Calculations with PBEsol in VASP 6.6.1 were made, one candidate at a time, to find which of 15 films with (0001) faces had a work function of 3.242 eV within 0.080 eV.

Each candidate's mean nearest-neighbour distance, known from previous calculations, is shown in the table below.

| candidate | crystal structure | film | mean nearest-neighbour distance (Å) |
|---|---|---|---|
| La3Ce2(0001) | – | 15 Å, Ce at the surface | 3.48 |
| Co(0001) | P6_3/mmc | 6.0 Å | 2.41 |
| Co3Mo(0001) | P6_3/mmc | 4.0 Å | 2.37 |
| Mg(0001) | hcp | 10.3 Å | 3.18 |
| Mg3Au(0001) | P6_3/mmc | 4.2 Å | 2.75 |
| Zr3CN(0001) | R-3 | 21.1 Å | 2.23 |
| Ti3Pb(0001) | P6_3/mmc | 9.5 Å | 2.78 |
| Fe3Mo(0001) | P6_3/mmc | 6.1 Å | 2.47 |
| Cu3Sn(0001) | P6_3/mmc | 6.4 Å | 2.62 |
| Ag(0001) | hcp | 4.7 Å | 2.86 |
| Rh3Si2(0001) | P-3m1 | 5.0 Å | 2.38 |
| Ni(0001) | hcp | 16.1 Å | 2.44 |
| Mg3Ag3Au2(0001) | – | 9 Å, Mg at the surface | 2.84 |
| Mn3Al3Ir2(0001) | – | 8 Å, Al at the surface | 2.46 |
| TaCo3(0001) | R-3m | 16.4 Å | 2.46 |

For films with (0001) faces, a larger mean nearest-neighbour distance had mostly gone with a smaller work function in earlier results, and this was used to decide which candidate to try.

The first candidate was Zr3CN(0001), with a work function of 4.665 eV. This was too high, so a crystal with a larger mean nearest-neighbour distance came next: Mg3Ag3Au2(0001), whose mean nearest-neighbour distance was 2.84 Å. It gave 4.240 eV. The value was above the target. A larger mean nearest-neighbour distance was needed, and La3Ce2(0001), at 3.48 Å, gave 3.268 eV. The crystal sought had been found, after three runs.